The question is at which pressure the volume per atom of TaVC2 (P-6) reaches 9.69 Å³, within 0.04 Å³. It is answered by calculations with PBEsol in VASP. At settings other than 0, 5, 10, 15 and 20 GPa, no runs could be done.

The search begins at 5 GPa, where the result is 10.27 Å³. It is known that pressure lowers the volume per atom. With the current value too high, the search therefore moves to 15 GPa, where the result is 9.91 Å³. A straight line fitted through the two latest points meets the target near 21.1 GPa. The closest setting available, 20 GPa, yields 9.69 Å³. With this value the tolerance is met, and the search is complete.